Aim: find the thickness of a film with (010) faces at which the density of states near the Fermi level of NiGe (Pnma) reaches 0.551 states/eV per atom, within 0.003 states/eV per atom. Calculations with PBEsol in VASP answer this. Before these calculations, the structures had been relaxed with PBE. The choice of setting is limited to 3.5, 5.2, 7 and 8.7 Å.

The search starts at 5.2 Å. The result is 0.567 states/eV per atom. The value is too high. One run does not show the direction. A second run at 3.5 Å gives 0.681 states/eV per atom.

This moved away from the target. Going the other way, to 7 Å, gives 0.550 states/eV per atom. The setting 7 Å gives 0.550 states/eV per atom, which meets the target. The search used three runs.